## Locating the thickness of a hydrogen-capped film with (100) faces at which SiSn (Pmma) attains a target minimum direct gap

We determine the thickness of a hydrogen-capped film with (100) faces at which the minimum direct gap of SiSn (Pmma) reaches 1.364 eV within 0.040 eV, using PBE calculations in GPAW 26.7.0. Calculations are available only at the following settings: 4.2, 6.3, 8.4 and 10.5 Å.

The first setting, 10.5 Å, yields 1.034 eV.

An extreme setting was tried first. Its result was too low, which leaves only the settings on one side of it. Of these, 6.3 Å is run next and gives 1.390 eV.

This meets the target of 1.364 eV within tolerance, and the search stops.